The task is to find, among 11 crystals of space group Cmmm, a crystal whose formation energy is -1.493 eV/atom to within 0.070 eV/atom. Each candidate is calculated in turn with PBEsol, using the unnamed code. For every candidate the mean nearest-neighbour distance is known from earlier calculations, and the table below summarises these values.

\begin{tabular}{lr}
\hline
candidate & mean nearest-neighbour distance (Å) \\
\hline
NbSbO4 & 2.0274 \\
FeNi6Cu & 2.4513 \\
Al6CoNiRu4 & 2.5183 \\
Ti3NbN4 & 2.1063 \\
Fe6Ni3Ir2Ru & 2.4428 \\
Hf3MoN4 & 2.2092 \\
InWO4 & 1.9772 \\
InSbS4 & 2.5317 \\
Li2NiCl4 & 2.4126 \\
Li7Sn2 & 2.7199 \\
MgIn2 & 3.0230 \\
\hline
\end{tabular}

Among crystals of space group Cmmm, earlier results show that the formation energy is mostly higher when the mean nearest-neighbour distance is larger, which gives us a sensible order in which to test the candidates.

We begin the search with Al6CoNiRu4, obtaining a formation energy of -0.663 eV/atom. Too high. A crystal with a smaller mean nearest-neighbour distance should bring us closer, so we try Ti3NbN4 with 2.1063 Å, which gives -1.740 eV/atom. From the last two results, a linear estimate gives a mean nearest-neighbour distance of roughly 2.2008 Å. Among the candidates left, Hf3MoN4 is nearest with 2.2092 Å. The result is -1.511 eV/atom. This matches the target of -1.493 eV/atom, so the search stops after three runs.